For MoSe2 (P6_3/mmc), the biaxial strain in the (11-20) plane is varied until the volume per atom comes to 20.76 Å³ within 0.06 Å³. Method: HSE06+D3, program: VASP. Runs are possible only at the following settings: 0, +0.8, +1.6 and +2.4 %.

Run 1, at 0 %: 20.11 Å³. Because stretching a crystal usually gives it more volume, and the value obtained so far is too low, the search was moved to +0.8 %. This run gave 20.38 Å³. By a straight line through the two latest results, the target lies at about +1.93 %. The run at +1.6 %, nearest to it, gives 20.66 Å³. The value moved toward the target without reaching it. At +2.4 %, further along, 20.95 Å³ is obtained. No available setting reaches 20.76 Å³ within the tolerance. The target falls between the results at +1.6 % and +2.4 %, two neighbouring settings. Of these, +1.6 % is closer, with 20.66 Å³. A linear estimate between the two results places the target at about +1.88 %.